Calculations with SCAN in GPAW are used to identify which of 9 crystals of space group P3m1 that contain oxygen has a minimum direct gap of 4.416 eV, within 0.060 eV. The candidates are treated one at a time. The calculations were performed on structures relaxed beforehand with PBEsol.

Prior to the search, the mean atomic mass of each candidate is known. These values are given below.

\begin{tabular}{lr}
\hline
candidate & mean atomic mass (u) \\
\hline
YScO3 & 36.37 \\
ScGaO3 & 32.54 \\
LuScO3 & 53.58 \\
MgZnO2 & 30.42 \\
LaAlO3 & 42.78 \\
LaLuO3 & 72.38 \\
LaYO3 & 55.16 \\
LuYO3 & 62.37 \\
LaScO3 & 46.37 \\
\hline
\end{tabular}

Earlier results for crystals of space group P3m1 that contain oxygen show that those with a higher mean atomic mass mostly have a larger minimum direct gap. This guides the choice of candidates.

The search begins with ScGaO3, which gives 3.264 eV.

With the value too low, LuScO3 is chosen next for its higher mean atomic mass of 53.58 u. Its result is 4.439 eV.

This crystal is therefore the one sought, and the search ends.